Task: among 12 crystals of space group I-4m2 that contain nitrogen, find one with a density of 4.927 g/cm³, within 0.070 g/cm³. I compute one candidate at a time, using GFN1-xTB in tblite 0.8.0.

The mean atomic mass of each candidate is already known:

| candidate | mean atomic mass (u) |
|---|---|
| B7As2N5 | 21.1 |
| AlGa4As4N | 62.0 |
| B7SbN6 | 20.1 |
| B3PN2 | 15.2 |
| B7AsN6 | 16.8 |
| B7PN6 | 13.6 |
| Al3Ga2As4N | 53.4 |
| B7P2N5 | 14.8 |
| B7Sb2N5 | 27.8 |
| B3AsN2 | 22.6 |
| Ti4CN | 36.2 |
| In5As4N | 88.8 |

Earlier results for crystals of space group I-4m2 that contain nitrogen show that those with a higher mean atomic mass mostly have a higher density. I use this to choose candidates.

B3PN2 comes first. It gives 3.245 g/cm³. Below target. The next choice is AlGa4As4N, with a higher mean atomic mass of 62.0 u, giving 4.919 g/cm³. So this is the one, and I stop here.